**Crystals that contain copper screened for volume per atom**

The task is to find, among 13 crystals that contain copper, one with a volume per atom of 13.7 Å³, within 0.2 Å³. Candidates are calculated one by one with MACE-MPA-0 in MACE. Each candidate's mean atomic mass is already available. The table shows it:

```
candidate           mean atomic mass (u)
Ca2CuOsO6 (Fm-3m)                   43.0
TiAlCoCu (Pmm2)                     49.3
Zn6CuO7 (R3m)                       40.6
Cu6B2C3O3 (Pmm2)                    34.8
Li4NbCu3O8 (C2/m)                   27.5
Cu5AgSn2 (Pmm2)                     82.9
Al2Ni3Cu3 (R-3m)                    52.6
Al4Ni3Cu (Cmmm)                     43.4
InCuSe2 (P-4m2)                     84.1
GaInNi2Cu2 (P-6m2)                  71.5
Sc4Cu3AgO8 (R-3m)                   37.9
Al2CuPt3 (P4/mmm)                  117.1
TiNiCu6 (Pmm2)                      61.0
```

For crystals that contain copper, mean atomic mass and volume per atom mostly rise together in earlier results. A higher mean atomic mass thus points to a larger volume per atom. This rule is limited to crystals that contain copper.

For the first candidate, TiAlCoCu, the volume per atom is 13.3 Å³.

Since the result is too low, the next choice is Al2Ni3Cu3, with a higher mean atomic mass of 52.6 u. The calculation gives 11.9 Å³.

With Al2Ni3Cu3, the value went the wrong way. The mean atomic mass alone does not decide the outcome. We go on. Since the result is too low, the next choice is TiNiCu6, with a higher mean atomic mass of 61.0 u. The calculation gives 12.4 Å³.

A linear estimate from the last two results points to a mean atomic mass of about 82.8 u. The closest candidate left is Cu5AgSn2, with 82.9 u. Its result is 15.3 Å³.

The last two results, joined by a straight line, suggest a mean atomic mass of about 70.8 u. Next is GaInNi2Cu2, whose mean atomic mass of 71.5 u comes nearest. It gives 13.7 Å³.

Its result meets the target of 13.7 Å³. This crystal is the answer.